The minimum direct gap of ZrHfSe4 (single layer) should come to 0.65 eV, within 0.02 eV. The biaxial strain in its plane that achieves this is sought with PBE in VASP. At 0, +1, +2 and +3 % a run is possible, and at no other setting.

Starting at +2 % yields 0.76 eV.

Above target. A second run at +1 % is needed to see the direction, and it gives 0.65 eV.

That is within the tolerance of the target, so the search ends.